## Matching a chosen ionisation energy among films that contain selenium: a worked exercise

There are 14 candidates, all of them films that contain selenium. We want one with an ionisation energy of 4.704 eV, accurate to 0.080 eV. The calculations use PBE, run in Quantum ESPRESSO 7.5.

The table lists the band gap of each candidate. These values come from earlier calculations.

| candidate | crystal structure | film | band gap (eV) |
|---|---|---|---|
| BiSeI(010) | Pnma | 6.3 Å | 1.450 |
| Cd3HgSe2S2(010) | Cm | 8.6 Å | 1.324 |
| MgZnSeS(11-20) | P3m1 | 12.1 Å | 2.342 |
| KIn2AgSe2(11-20) | P-3m1 | 8.1 Å | 0.563 |
| SnPbSeS(11-20) | R3m | 12.8 Å | 0.928 |
| Ca2TeSe(11-20) | R-3m | 6.5 Å | 1.059 |
| NaSbSeS(11-20) | R3m | 4.1 Å | 1.866 |
| Cd5SeS4(11-20) | R3m | 8.5 Å | 1.563 |
| Zn4SeS3(010) | Cm | 7.8 Å | 2.263 |
| Bi2SeO2(101) | I4/mmm | 11.2 Å | 1.327 |
| Zn5TeSe2S2(11-20) | R3m | 8.1 Å | 1.831 |
| Zn5TeSe4(100) | I-4m2 | 4.1 Å | 1.964 |
| MgCdSeS(11-20) | R3m | 8.4 Å | 2.151 |
| Sc2SeC(11-20) | P3m1 | 3.8 Å | 0.998 |

Earlier results for films that contain selenium show a trend. Those with a larger band gap mostly have a higher ionisation energy. We use this to guide the choice.

Step 1: calculate Zn5TeSe4(100). The result is 5.394 eV. The last result lies above the target. We pick BiSeI(010), since its band gap of 1.450 eV is smaller. Its result is 5.515 eV. With BiSeI(010), the search took a step backwards. The band gap is evidently not the only influence. We keep searching. We are above the target. We therefore move to a smaller band gap. The candidate Sc2SeC(11-20) has 0.998 eV and gives 4.725 eV. This is within the tolerance. So this crystal is the one we were looking for.